Which of the crystals of space group I-42m reaches the target volume per atom

Which of 13 crystals of space group I-42m reaches a volume per atom of 19.907 Å³ within 0.500 Å³? We answer this by calculating each candidate in turn with LDA in VASP 6.6.1.

For every candidate, we know the mean atomic mass in advance, as the table shows.

```
candidate     mean atomic mass (u)
Cu3SbSe4                      78.5
Co4PtRuSi6                    58.4
LaLuAl2O6                     46.4
ZnCu2PbS4                     66.0
ZnCu2SiSe4                    67.1
Cu3SbTe4                     102.8
ZnCu2SiS4                     43.6
PtIr4RuSi6                   102.8
Al2Ga2P3N                     37.5
Au2HgSiTe4                   141.6
CrGa4Fe2WGe4                  76.4
ZnCu2GeTe4                    96.9
NbGa4Fe2WGe4                  79.8
```

Among crystals of space group I-42m, a higher mean atomic mass mostly goes with a larger volume per atom, according to earlier results. The search uses this to pick the next candidate.

The first candidate is ZnCu2SiS4, and its volume per atom comes out as 17.130 Å³.

The value falls short, so we move to Co4PtRuSi6, with a higher mean atomic mass of 58.4 u. It returns 12.915 Å³.

Against expectation from the mean atomic mass, the value for Co4PtRuSi6 lies further from the target. We carry on with the search. Since the value lies below the target, we choose a higher mean atomic mass and calculate ZnCu2GeTe4 (96.9 u), which gives 25.915 Å³.

From a linear estimate, the target lies at a mean atomic mass of about 79.1 u. Among the candidates left, Cu3SbSe4 is closest with 78.5 u, giving 21.587 Å³.

A linear estimate from the last two results suggests a mean atomic mass of about 71.4 u. Among those left, ZnCu2SiSe4 is nearest, at 67.1 u. Its result is 20.238 Å³.

With this result the search finds its crystal and stops after five runs.